**The formation energy across crystals that contain gallium and the search for a target value**

Using PBE in the unnamed plane-wave code, we calculate the formation energy of 9 crystals that contain gallium one by one until one reaches -0.481 eV/atom within 0.030 eV/atom.

The following table collects the volume per atom of the candidates, taken from earlier calculations.

| candidate | volume per atom (Å³) |
|---|---|
| ScGaN2 (C2) | 10.7 |
| AlGa2As2N (P3m1) | 19.0 |
| Al2GaPtRu2 (Cmmm) | 13.9 |
| Ga3InO6 (Cm) | 11.9 |
| GaAs (rock salt) | 19.6 |
| Mg4GaNi5 (P4/m) | 13.8 |
| AlGa2In3N6 (Cm) | 13.6 |
| Al2GaInSb4 (P-4m2) | 31.6 |
| GaInAsP (Cm) | 25.0 |

The choice follows a trend in earlier results for crystals that contain gallium: a larger volume per atom usually comes with a higher formation energy. ScGaN2 comes first and gives -0.886 eV/atom. Since the value lies below the target, we choose a larger volume per atom and calculate Al2GaPtRu2 (13.9 Å³), which gives -0.716 eV/atom. A linear estimate from the last two results suggests a volume per atom of about 18.3 Å³. Among those left, AlGa2As2N is nearest, at 19.0 Å³. Its result is -0.230 eV/atom. The search rule, applied to the results so far, puts the volume per atom of the wanted crystal between 13.9 Å³ and 19.0 Å³. No remaining candidate has a volume per atom in that window, so the screening stops here. The nearest value comes from Al2GaPtRu2, with -0.716 eV/atom.